**Share of Cl replaced by Br as a handle on the density of CsPbCl3 (cubic perovskite)**

For CsPbCl3 (cubic perovskite), we want the share of Cl replaced by Br that gives a density of 4.72 g/cm³ within 0.03 g/cm³. Calculations with PBEsol in VASP 6.6.1 settle this. Runs are possible only at the following settings: 0, 33.3, 66.7 and 100 %.

Our first run is at 66.7 %. It yields 4.56 g/cm³.

The result lies too low. A single run shows no direction, so we add one at 100 %, giving 4.73 g/cm³.

This is within the tolerance, so the search ends here.